The task is to find the pressure at which Lu2Al8Co (P4/mmm) has a volume per atom of 16.5 Å³, within 0.1 Å³. I use PET-OMat-S in UPET 0.3.1 for the calculations. Runs are available at 0, 3, 6 and 12 GPa and at no other setting.

I begin with 3 GPa, which yields 16.9 Å³. The current result is too high. I use the fact that pressure lowers the volume per atom to choose the side, and run 12 GPa. The result is 15.7 Å³. The linear estimate from the last two runs is about 6.0 GPa. I use 6 GPa, the nearest available setting, which gives 16.4 Å³. This meets the target of 16.5 Å³ within the tolerance, and the search stops.